Goal: find, among 10 crystals that contain silicon, a crystal whose effective electron mass is 0.261 mₑ within 0.008 mₑ. Calculations use PBE in CP2K 2026.2, one candidate at a time. For the structures, a prior PBEsol relaxation was used.

From earlier runs, the minimum direct gap of each candidate is as follows.

```
candidate      structure  minimum direct gap (eV)
Hf2SiSnO8           Cmm2                      2.9
CdSiH2O4              Pm                      2.6
SnSiO4             P-3m1                      1.6
SiGe5N8             R-3m                      2.2
Ge2SiN4               Pm                      3.0
Mg2Cd2SiGeO8        Imm2                      1.8
HfSiGe4N8           C2/m                      1.0
Zr5SiN8             R-3m                      0.8
Li4Ti2SiGeO10      P-4m2                      3.8
Si2Ge3Sn            Imm2                      0.6
```

Among crystals that contain silicon, a larger minimum direct gap has mostly gone with a larger effective electron mass in earlier results, so the choice is made with that in mind.

Li4Ti2SiGeO10 is calculated first and gives 2.354 mₑ.

The result lies above the target, so the search moves to a smaller minimum direct gap. Si2Ge3Sn, at 0.6 eV, gives 0.257 mₑ.

Found it. This crystal meets the tolerance after two runs.